### Screening crystals that contain copper by formation energy

Calculations with PBEsol in the unnamed code are used, one candidate at a time, to find which of 16 crystals that contain copper reaches a formation energy of -0.4689 eV/atom, allowing 0.0400 eV/atom.

The mean atomic mass of every candidate is already known and is listed below.

```
candidate      structure  mean atomic mass (u)
Al2NiCu          Heusler                 44.05
Ni7Cu4PdSn4         Pmmm                 77.89
LaCu5             P6/mmm                 76.11
LiCuAg2Se2         P-6m2                 74.03
In2CuAu2Sb           R3m                134.81
Cs2NbCuSe4          Fddd                 92.27
Cu2GeSnO6             R3                 41.44
Cu3Au              Fm-3m                 96.90
Ti2CuRu             P4mm                 65.09
Cu3Pd         Cu3Au type                 74.26
Cr3CuN             Pm-3m                 46.71
NiCuO4              Imma                 31.04
CuMo3         Cu3Au type                 87.85
TiAlCuW            F-43m                 80.56
Cu2Au        cubic Laves                108.02
CuAgAu4Sn6            R3                139.30
```

Earlier results for crystals that contain copper point to a tendency for the formation energy to be higher when the mean atomic mass is higher, and the search makes use of this.

1. Starting with CuMo3, the calculation gives 0.1855 eV/atom.
2. The value is too high, which points to a lower mean atomic mass. The next choice, NiCuO4 at 31.04 u, yields -0.4345 eV/atom.

With this the result falls inside the tolerance, which identifies the crystal that was looked for.